In this example, the question is which of 11 crystals of three elements has a transverse speed of sound of 1.615 km/s, within 0.100 km/s. We calculate the transverse speed of sound for one candidate at a time, using SevenNet-l3i5 in SevenNet.

Before we start, let's look at the mean nearest-neighbour distance of each candidate, as found in earlier calculations.

| candidate | structure | mean nearest-neighbour distance (Å) |
|---|---|---|
| TlAu7O4 | C2/m | 2.08 |
| Hf5CN4 | R-3m | 2.26 |
| AlB2As3 | Imm2 | 2.14 |
| In2SbAs | P-4m2 | 2.76 |
| CoNiB2 | P2_1/m | 1.96 |
| Al4CoIr2 | R-3m | 2.54 |
| Cs2Pb3Bi | R-3m | 3.65 |
| GaInAs2 | P3m1 | 2.56 |
| VAl3O6 | R-3 | 1.89 |
| Ag8OF3 | P-3m1 | 2.43 |
| HfMo2C3 | P-3m1 | 2.21 |

Here a trend helps: among crystals of three elements, a larger mean nearest-neighbour distance mostly goes with a lower transverse speed of sound, according to earlier results. This guides which candidate to try next.

First on the list is Al4CoIr2, which gives a transverse speed of sound of 2.225 km/s. Because the result is too high, we choose In2SbAs, whose mean nearest-neighbour distance of 2.76 Å is larger. Its result is 1.734 km/s. The value lies above the target. A crystal with a larger mean nearest-neighbour distance is therefore next: Cs2Pb3Bi, whose mean nearest-neighbour distance is 3.65 Å. It gives 0.986 km/s. After three runs, it is time to take stock. The rule behind the search, together with the results we have, places the wanted mean nearest-neighbour distance between 2.76 Å and 3.65 Å. No candidate that is still untried lies in that range. Of everything computed, In2SbAs came nearest, at 1.734 km/s.